Calculations with PBEsol, performed with VASP 6.6.1, are used to establish at which strain along [0001] under uniaxial stress the density of AlAgO2 (R-3m) comes to 6.372 g/cm³ within 0.006 g/cm³. The settings open to calculation are restricted to -3.6, -2.4, -1.2 and 0 %.

A value of 6.324 g/cm³ results from the first run, at 0 %. The value obtained so far is too low. Since stretching a crystal usually lowers its density, the next run is made at −2.4 %, which gives 6.412 g/cm³. A straight line through the last two runs reaches the target at about −1.3 %. The nearest available setting is −1.2 %, which gives 6.370 g/cm³. This value lies within the tolerance of the target, so the search is concluded after three runs.